We looked for the share of Al replaced by B at which the lattice parameter c of AlInSbP (P3m1) comes to 6.7017 Å, allowing a tolerance of 0.0100 Å. Each run used PET-OMat-S in UPET 0.3.1. Calculations are available only at the following settings: 0, 33.3, 66.7 and 100 %.

The search begins at 33.3 %, which gives 6.8539 Å. Too high so far, and one point is not enough to choose a direction. The second run, at 66.7 %, gives 6.7365 Å. The last step went the right way but not far enough, so the next run is at 100 %, further on. It gives 6.6730 Å. Here the available settings are simply too coarse. The target of 6.7017 Å falls between neighbouring settings 66.7 % and 100 %, and neither result is within the tolerance. Interpolating in a straight line gives about 85 %. The closest actual result is 6.6730 Å, for 100 %.